Using VASP with HSE06, the band gap is calculated for candidates from 10 crystals of three elements, one at a time, until one reaches 2.17 eV within 0.20 eV. The geometries used here are not relaxed with the same method as the properties. They come from an earlier relaxation with r2SCAN. The mean atomic mass is already known for every candidate and is listed below.

| candidate | structure | mean atomic mass (u) |
|---|---|---|
| ScCuS2 | I-42d | 43.2 |
| InCuPd2 | Heusler | 97.8 |
| MgHgO2 | Pmmn | 64.2 |
| ZrSiO4 | P-6m2 | 30.6 |
| HfNbO4 | P-42_1m | 55.9 |
| SiPbP2 | I-42d | 74.3 |
| Mg2SbN3 | Cmc2_1 | 35.4 |
| La2Ti2O7 | Fd-3m | 44.1 |
| Mg6Se5S | P-62m | 47.7 |
| BaMg2As2 | P-3m1 | 67.2 |

For crystals of three elements, previous results indicate that the band gap is mostly smaller where the mean atomic mass is higher, and the search makes use of this. Starting with SiPbP2 gives a band gap of 0.29 eV. Since the result is below the target, HfNbO4 is chosen next for its lower mean atomic mass of 55.9 u. Its result is 0.00 eV. With HfNbO4 the value drifted away from the target instead of approaching it. This indicates that the mean atomic mass is not the whole story, and the search continues. With the value below the target, a candidate with a lower mean atomic mass is needed, and Mg2SbN3 (35.4 u) gives 2.72 eV. A straight line through the two most recent results gives an estimated mean atomic mass of 39.5 u for the target. ScCuS2, whose mean atomic mass of 43.2 u is the nearest available, gives 2.21 eV. This meets the target of 2.17 eV to within tolerance, and the search among the crystals ends.